Among films that contain arsenic: a crystal with a target ionisation energy

An ionisation energy of 5.23 eV is wanted, within 0.02 eV. The candidates are 11 films that contain arsenic. Each is calculated in turn, with LDA in CP2K 2026.2. Relaxation of the structures was done beforehand, with PBEsol. Values of band gap from earlier calculations are available for all candidates. They are shown here.

```
candidate,crystal structure,film,band gap (eV)
Ga5SbAs2P2(010),Cm,4.0 Å,1.50
Al4AsP3(11-20),R3m,7.8 Å,1.24
AlGa2In2As5(11-20),R3m,6.2 Å,0.29
Al7Sb2As5(110),–,"14 Å, Sb at the surface",0.34
GaIn2As3(11-20),P3m1,4.2 Å,1.49
AlIn2As3(100),Imm2,4.2 Å,1.61
Ga4InSb2As3(010),Cm,8.4 Å,0.81
Al3InBi3As(010),Cm,4.4 Å,1.31
GaAs(10-10),wurtzite,3.5 Å,1.66
GaBAs2(11-20),R3m,7.4 Å,0.65
GaAlAs2(010),Cm,10.1 Å,0.73
```

For films that contain arsenic, earlier results indicate that band gap and ionisation energy mostly rise together. The candidates are chosen with this in mind.

First, Al3InBi3As(010) is calculated. The result is 5.04 eV. The value is too low. The next candidate, AlIn2As3(100), has a larger band gap (1.61 eV). For it, 5.35 eV is obtained. By a linear estimate, a band gap of about 1.49 eV is needed. The closest remaining candidate is GaIn2As3(11-20) (1.49 eV). The result is 5.24 eV. This is the crystal that was looked for, and the search ends.